Among 10 crystals that contain carbon, we look for one with a density within 0.200 g/cm³ of 3.191 g/cm³. Calculations with PET-OMAD-S+D3(BJ) in UPET are run for one candidate at a time.

The mean atomic mass of every candidate is already known and is listed below.

```
candidate  structure  mean atomic mass (u)
SiC         wurtzite                  20.0
Si4SnC5         P3m1                  29.1
FeC5O5          C2/c                  17.8
SnC         wurtzite                  65.4
Si5GeC6         P31m                  23.8
CO2             Ima2                  14.7
HC2           P2_1/c                   8.3
ZrSi3C4          R3m                  27.9
SnC3           P-4m2                  38.7
GeC         wurtzite                  42.3
```

The choice is guided by earlier results for crystals that contain carbon, in which a higher mean atomic mass mostly comes with a higher density. Our first choice is GeC, and its density is 6.017 g/cm³. Too high. A lower mean atomic mass should help, so the next candidate is FeC5O5, with a mean atomic mass of 17.8 u. It gives 1.916 g/cm³. A straight line through the last two results puts the target at a mean atomic mass of about 25.4 u. Among the remaining candidates, Si5GeC6 comes nearest, with 23.8 u, and gives 3.789 g/cm³. A linear estimate based on the last two results points to a mean atomic mass of about 21.9 u. We take SiC, whose mean atomic mass of 20.0 u is closest among those left, and get 3.272 g/cm³. This is the crystal we were looking for, so the search ends here.